To find a c-axis lattice thermal conductivity at 300 K of 65.42 W/(m K) within 3.00 W/(m K) among 8 crystals that contain germanium, candidates are calculated one at a time with PBEsol in Quantum ESPRESSO 7.5.

The table lists the Debye temperature of each candidate from previous calculations.

| candidate | structure | elastic Debye temperature (K) |
|---|---|---|
| ZrGeC2 | P3m1 | 431.9 |
| GeO2 | I4_1/amd | 612.0 |
| CaLi2GeO4 | I-42m | 538.6 |
| MgGeN2 | I-42d | 617.0 |
| GeO2 | P3_121 | 330.0 |
| CaGeO3 | R-3c | 411.4 |
| GeC | R-3m | 685.4 |
| CdGeN2 | R-3m | 479.7 |

The choice uses the trend found earlier for crystals that contain germanium: a higher Debye temperature mostly comes with a higher c-axis lattice thermal conductivity at 300 K. The first candidate, CdGeN2, gives 4.80 W/(m K). Being too low, the result calls for a higher Debye temperature. GeC, with 685.4 K, gives 114.30 W/(m K). A straight line through the last two points gives a Debye temperature of about 593.6 K. We take GeO2 (I4_1/amd), whose Debye temperature of 612.0 K is nearest among those left, and obtain 30.29 W/(m K). The straight line through the last two results reaches the target near a Debye temperature of 642.7 K. The nearest candidate left is MgGeN2 (617.0 K), with 62.12 W/(m K). Based on the results so far and the search rule, the wanted crystal should have a Debye temperature between 617.0 K and 685.4 K, but none of the untried candidates falls in this range. The closest result was that of MgGeN2, 62.12 W/(m K).